I looked for the biaxial strain in the (001) plane at which YZn (CsCl type) has an in-plane stress of 1.070 GPa, allowing 0.200 GPa either way, and used PBEsol in Quantum ESPRESSO for every run. Runs can be done at -2, -1, +1 and +2 % and at no other setting.

My first run was at +2 %. It gave 2.019 GPa. The current value is too high. More stretching needs more tensile stress, so I chose −1 % as the next setting. It gave −0.893 GPa. The last two runs put the target at about +1.0 % on a straight line. At +1 %, the nearest available setting, I got 1.046 GPa. Since this lies within the tolerance, no further runs were needed. The search took three runs in total.

All runs mentioned so far are listed below in the order in which they were run.

| strain (%) | in-plane stress (GPa) |
|---|---|
| 2 | 2.019 |
| −1 | −0.893 |
| 1 | 1.046 |